Which of the films that contain tungsten has the wanted surface energy

Using r2SCAN in the unnamed code, I went through 13 films that contain tungsten one at a time to find one with a surface energy of 2.904 J/m², allowing 0.100 J/m².

I started from the mean nearest-neighbour distance values that earlier calculations had produced for the candidates:

| candidate | crystal structure | film | mean nearest-neighbour distance (Å) |
|---|---|---|---|
| WMoSi4(100) | Cmmm | 6.8 Å | 2.54 |
| TiW2(010) | Cmmm | 13.5 Å | 2.68 |
| WMoSi3Ge(010) | Amm2 | 4.6 Å | 2.53 |
| TaWSi4(010) | Cmmm | 15.9 Å | 2.57 |
| W4Mo(0001) | R-3m | 4.5 Å | 2.48 |
| W2Si3Ge(010) | Amm2 | 9.2 Å | 2.52 |
| W2MoSi5Ge(010) | Cm | 4.6 Å | 2.49 |
| WO2(100) | rutile | 7.5 Å | 1.93 |
| TiWO5(100) | Pmn2_1 | 3.8 Å | 1.77 |
| W4Mo3(001) | I4/mmm | 11.0 Å | 2.67 |
| WPbO4(001) | I4_1/a | 11.9 Å | 1.91 |
| VWN2(100) | Imm2 | 7.0 Å | 2.04 |
| Zr2WSi2(100) | P4/mbm | 10.0 Å | 2.58 |

I relied on a trend seen in earlier results for films that contain tungsten: a larger mean nearest-neighbour distance mostly came with a higher surface energy.

My first pick was W2MoSi5Ge(010), with a result of 2.168 J/m². The result fell short, so the next pick was TiW2(010), which has a larger mean nearest-neighbour distance (2.68 Å). That gave 2.867 J/m². The result was within the tolerance, so the search among the crystals ended here after two runs.